## Density among crystals of three elements

Target: density of 4.0 g/cm³, tolerance 0.3 g/cm³, among 11 crystals of three elements. Density is computed per candidate, using PBE in CP2K 2026.2.

The table lists the known mean atomic mass of each candidate.

```
candidate  structure  mean atomic mass (u)
ScAlAs2          R3m                 55.45
Si3GeO8           P3                 23.74
Si3Pb3N8          Pm                 58.42
LiGaO2      I4_1/amd                 27.17
Si4GeC3           Cm                 27.63
Ti2PBr         P-6m2                 51.65
Zr4Hf3In        Pmm2                126.90
NbNiCu2        F-43m                 69.67
IrWO4           Pmmm                 73.34
Hf2CN         P4/mmm                 95.75
BSbN2            R3m                 40.15
```

The choice follows a trend seen before in crystals of three elements. A higher mean atomic mass there mostly means a higher density. Starting with Si3Pb3N8, the density comes out as 6.7 g/cm³. Result too high. Next candidate Si4GeC3, mean atomic mass 27.63 u, lower than before. Result 3.6 g/cm³. Result too low. Next candidate BSbN2, mean atomic mass 40.15 u, higher than before. Result 5.9 g/cm³. Search closed without a match. From the results so far and the selection rule, the wanted crystal should have a mean atomic mass between 27.63 u and 40.15 u, but none of the untried candidates falls in that range. Closest result: 3.6 g/cm³ for Si4GeC3.